The pressure at which Na2SnPbO4 (P-6m2) reaches the density I was after

At which pressure does the density of Na2SnPbO4 (P-6m2) come to 5.638 g/cm³, within 0.040 g/cm³? I tried to answer this with PBE calculations in VASP. Only the following settings could be computed: 0, 2.5, 5 and 10 GPa.

I began with 0 GPa, which gives 5.435 g/cm³. So far the value was too low. It is well established that pressure raises the density, so the next setting to try was 5 GPa, and it gave 5.827 g/cm³. A straight line through the last two runs reaches the target at about 2.6 GPa. The nearest setting available is 2.5 GPa, and it gives 5.645 g/cm³. This falls within the tolerance, and I stopped there.